**Picking out one of the crystals that contain ruthenium by its mean nearest-neighbour distance**

Let's find which of 10 crystals that contain ruthenium reaches a mean nearest-neighbour distance of 2.5784 Å, within 0.0200 Å. The mean nearest-neighbour distance of each candidate comes from r2SCAN in VASP, one at a time.

The table gives the mean atomic mass for each candidate, which we have already.

```
candidate       structure  mean atomic mass (u)
RuWSi        half-Heusler                 104.3
LiLaRu2O6          P4/mmm                  44.4
CoRuSi4              R-3m                  45.4
Al4Ir2Ru2Mo          P3m1                  87.8
NbAlNiRu             P4mm                  69.9
Nb3Ru2N5             R-3m                  55.1
LaTiRuSnO6          F-43m                  50.3
HfCoRuSi2            Cmme                  78.9
CoRu                 R-3m                  80.0
TiNbRu2           Heusler                  85.7
```

Earlier results for crystals that contain ruthenium show that those with a higher mean atomic mass mostly have a larger mean nearest-neighbour distance. That gives us a way to choose the next candidate.

So we try LaTiRuSnO6 first, and the mean nearest-neighbour distance is 2.1132 Å. We're under the target, so the next candidate should have a higher mean atomic mass. TiNbRu2 has 85.7 u, and it comes out at 2.6985 Å. If we draw a straight line through the last two points, the target sits at a mean atomic mass near 78.4 u. The closest remaining candidate is HfCoRuSi2, at 78.9 u, which gives 2.3950 Å. Fitting a straight line through the last two results gives a mean atomic mass near 83.0 u. We pick CoRu, at 80.0 u, the nearest one left, and get 2.5852 Å. Since the result is within the tolerance of the target value, this is the crystal we wanted.